**Setting the formation energy of In3AsP2 (Cm) by adjusting the share of In replaced by Al**

This search targets a formation energy of -0.501 eV/atom (within 0.020 eV/atom) for In3AsP2 (Cm) by varying the share of In replaced by Al. All runs use PBE in VASP. The settings available to me were 0, 33.3, 66.7, 83.3 and 100 %, and I have no results in between.

I begin at 66.7 %, where I find -0.444 eV/atom.

This is too high, and a single run does not show which direction to take, so I run a second calculation at 83.3 %. It gives -0.498 eV/atom. The result agrees with -0.501 eV/atom within the tolerance, which concluded the search. In total I made two runs.